**Finding a crystal with a chosen electron affinity among films that contain arsenic**

The search covers 12 films that contain arsenic. Its aim is an electron affinity of 4.450 eV, within 0.030 eV. Each step is one calculation with LDA in CP2K 2026.2. The crystal structures had been relaxed beforehand with PBE. Each candidate has a band gap from earlier calculations. These values are collected in the table.

| candidate | crystal structure | film | band gap (eV) |
|---|---|---|---|
| GaInAs2(010) | Cm | 10.5 Å | 0.62 |
| YZnAsO(100) | P4/nmm | 4.0 Å | 0.94 |
| CuAsS(010) | Pnma | 5.7 Å | 0.87 |
| GaInAsP(100) | Pmn2_1 | 6.2 Å | 0.56 |
| NaAlAsI(110) | Fmmm | 8.8 Å | 0.59 |
| Al2In3Sb3As2(100) | Imm2 | 8.9 Å | 0.64 |
| Al2Ga2AsP3(11-20) | R3m | 9.8 Å | 0.92 |
| Al4As3P(010) | Cm | 10.0 Å | 0.85 |
| Ga5As4P(11-20) | R3m | 4.0 Å | 1.54 |
| Ga3As2P(010) | Imm2 | 12.0 Å | 0.93 |
| AlBSbAs(11-20) | R3m | 7.8 Å | 0.30 |
| Al2GaIn2As5(11-20) | R3m | 4.2 Å | 1.67 |

Among films that contain arsenic, a larger band gap mostly goes with a smaller electron affinity. This rule comes from earlier results. It is used to pick the next candidate.

The first candidate is Al2Ga2AsP3(11-20). Its electron affinity comes out as 4.603 eV.

The value is too high. The search moves to a larger band gap. For YZnAsO(100), with 0.94 eV, the result is 3.516 eV.

The target is higher. Hence Ga3As2P(010) is tried, whose band gap is smaller at 0.93 eV. Its value is 4.110 eV.

The search ends without a match. The results so far and the rule that guided the search place the wanted band gap between 0.92 eV and 0.93 eV. No untried candidate has a band gap in that range. The closest result was that of Al2Ga2AsP3(11-20), at 4.603 eV.